Finding the biaxial strain in the (001) plane that gives Li2CN2 (I4/mmm) a chosen strain normal to the plane

The task is to find the biaxial strain in the (001) plane at which Li2CN2 (I4/mmm) has a strain normal to the plane of -0.61 %. A result within 0.06 % counts. We use r2SCAN in VASP. We can only run the calculation at a fixed set of settings. These are -1, -0.5, +0.5 and +1 %.

We begin with a run at -1 %. It returns 0.61 %. Physics tells us that a crystal that is stretched in a plane usually gets thinner across it. The value is too high, so we step to -0.5 %. The result is 0.30 %.

Draw a straight line through the last two runs. It reaches the target at about +0.97 %. The nearest available setting is +1 %. It gives -0.62 %. This is close enough to the target of -0.61 %. We stop here.